Task: find which of 9 point defects in crystals that contain oxygen has a change in volume per atom of 1.526 %, within 0.200 %. The change in volume per atom is calculated for one candidate at a time with PBEsol in VASP 6.6.1.

Table of distances to the site's neighbours for all candidates, taken from earlier calculations:

<table>
<tr><th>candidate</th><th>crystal structure</th><th>defect</th><th>mean distance to neighbours (Å)</th></tr>
<tr><td>SrSnCO</td><td>P3m1</td><td>Cl-doped, cell of 36 atoms</td><td>2.72</td></tr>
<tr><td>TiIrO4</td><td>Cmmm</td><td>Cl-doped, cell of 24 atoms</td><td>2.35</td></tr>
<tr><td>Zr4HfO10</td><td>I4/mmm</td><td>12.5% Y</td><td>2.27</td></tr>
<tr><td>Li2O</td><td>antifluorite</td><td>6.25% Cd</td><td>2.25</td></tr>
<tr><td>Na3ClO</td><td>Pm-3m</td><td>Pb-doped, cell of 40 atoms</td><td>2.36</td></tr>
<tr><td>ScNbSi2O8</td><td>I-4m2</td><td>Hf-doped, cell of 48 atoms</td><td>2.18</td></tr>
<tr><td>CdSnO3</td><td>R32</td><td>Al-doped, cell of 30 atoms</td><td>2.02</td></tr>
<tr><td>MnHO2</td><td>P2_1/c</td><td>25% Zn</td><td>2.10</td></tr>
<tr><td>MgCdSn2O6</td><td>R3</td><td>Ga-doped, cell of 40 atoms</td><td>2.03</td></tr>
</table>

Earlier results for point defects in crystals that contain oxygen show that those with a larger distance to the site's neighbours mostly have a larger change in volume per atom. This guides the choice of candidates.

MnHO2 with 25% Zn is calculated first and gives -5.526 %.

The result is too low. Pb-doped Na3ClO, with a larger distance to the site's neighbours (2.36 Å), follows and gives 3.246 %.

This is too high, so a crystal with a smaller distance to the site's neighbours is next: Zr4HfO10 with 12.5% Y, with 2.27 Å. It gives 1.639 %.

That matches the target of 1.526 %, so this crystal is the one sought. The search is complete after three runs.